At which biaxial strain in the (001) plane does Ti2Pt2SiGe (P-4m2) attain a mean nearest-neighbour distance of 2.5335 Å, within 0.0008 Å? The question was addressed by a series of PBEsol calculations in the unnamed plane-wave code. No settings other than -0.75, 0, +0.75 and +1.5 % are accessible in the calculations.

The first run, at 0 %, gave 2.5383 Å.
As the result is too high and stretching a crystal usually moves its atoms apart, the search was moved accordingly. With −0.75 %, 2.5335 Å was obtained.
With this result inside the tolerance, the search was concluded after two runs.